Calculations with PBEsol, carried out in VASP 6.6.1 for one candidate after another, are used to find which of 13 crystals with the zinc-blende structure has a minimum direct gap of 4.286 eV within 0.200 eV. For every candidate the formation energy is already known from earlier calculations. The table below collects these values.

| candidate | formation energy (eV/atom) |
|---|---|
| LiI | -1.3664 |
| GeC | 0.3588 |
| BeS | -1.0998 |
| BAs | -0.0272 |
| SiSn | 0.1384 |
| RuSi | 0.3677 |
| CuCl | -0.4162 |
| AlN | -1.4979 |
| InI | -0.3786 |
| AgBr | -0.3769 |
| GaN | -0.6212 |
| TiGe | 0.4753 |
| BSb | 0.3691 |

In the search that follows, one guide is the trend seen earlier for crystals with the zinc-blende structure: where the formation energy is higher, the minimum direct gap is mostly smaller.

We begin with TiGe, which gives 0.152 eV.

With the last value too low, LiI is taken next, as its formation energy (-1.3664 eV/atom) is lower. The calculation yields 4.323 eV.

That matches the target of 4.286 eV within the tolerance, so this is the crystal that was looked for.